The aim was to find the pressure at which the change in volume per atom of LaCeRu4 (F-43m) reached -7.548 %, within 0.300 %. Calculations with PBEsol in GPAW were used to answer this. Calculations could be carried out only at 4, 8, 12 and 16 GPa.

The search began at 12 GPa, which gave -5.903 %. The result was too high. With only one point, the direction was unknown, so 8 GPa was tried next, and it gave -4.137 %. A straight line through the last two runs reached the target at about 15.7 GPa. The nearest setting available was 16 GPa, which gave -7.516 %. The result lay close enough to the target of -7.548 %, so the search stopped here.